Search for a target density of states near the Fermi level among crystals of space group P-6 that contain germanium

Among 8 crystals of space group P-6 that contain germanium, a crystal with a density of states near the Fermi level of 0.626 states/eV per atom, within 0.020 states/eV per atom, is sought. Candidates are calculated one after another with r2SCAN, using GPAW.

The following table lists the candidates with their previously known mean atomic mass.

| candidate | mean atomic mass (u) |
|---|---|
| Ti3Co3Si2Ge | 49.9 |
| Pt6Si2Ge | 144.4 |
| Pd6SiGe2 | 90.2 |
| Ti3Co3SiGe2 | 54.9 |
| Hf3Co3Si2Ge | 93.5 |
| Ni3Pd3Si2Ge | 69.3 |
| Pd6Si2Ge | 85.3 |
| Nb3Co3Si2Ge | 64.9 |

Earlier results show a trend for crystals of space group P-6 that contain germanium: those with a higher mean atomic mass mostly have a lower density of states near the Fermi level. Candidates are chosen with this in mind. The search starts with Pd6SiGe2, for which the calculation gives 0.204 states/eV per atom. As the value is too low, a candidate with a lower mean atomic mass is selected, namely Ti3Co3Si2Ge, with 49.9 u. Its result is 0.672 states/eV per atom. Joining the last two results by a straight line places the target near a mean atomic mass of 53.9 u. Among the candidates left, Ti3Co3SiGe2 (54.9 u) is the closest, and its calculation yields 0.690 states/eV per atom. Contrary to the rule of thumb, the calculation for Ti3Co3SiGe2 moved the result away from the target. The mean atomic mass is thus not all that matters, and further candidates are examined. As the value is too high, a candidate with a higher mean atomic mass is selected, namely Nb3Co3Si2Ge, with 64.9 u. Its result is 0.623 states/eV per atom. This lies within the tolerance, and the crystal is accordingly the one being looked for.